## Searching crystals of space group R3m for a target formation energy

Among 14 crystals of space group R3m, we look for one with a formation energy of −2.338 eV/atom within 0.100 eV/atom. PW91 calculations in SIESTA 5.4.2 handle one candidate after the other. The following table lists the volume per atom for each candidate, taken from earlier calculations.

| candidate | volume per atom (Å³) |
|---|---|
| Mg2Zn2GeO5 | 13.218 |
| In2B3Sb4P | 22.818 |
| ZrSnPb2O6 | 14.758 |
| InAgPt3O8 | 13.309 |
| Ba4GeTe4Se | 38.875 |
| Si2Sn2C | 22.431 |
| Ga7Sb4P3 | 26.403 |
| ScAgPt3O8 | 12.873 |
| CdPtAs2 | 25.439 |
| AlInO3 | 11.380 |
| In5Sb4N | 32.706 |
| Mg5Zn3O8 | 9.909 |
| SiC | 10.665 |
| Ga8SbAs2P5 | 23.047 |

In earlier results, crystals of space group R3m whose volume per atom is larger mostly show a formation energy that is higher. The choice of candidates relies on this. Si2Sn2C comes first and gives a formation energy of 0.650 eV/atom. Too high, so we choose Mg5Zn3O8, whose volume per atom is smaller at 9.909 Å³. Its result is −2.376 eV/atom. This crystal meets the target, and the search ends.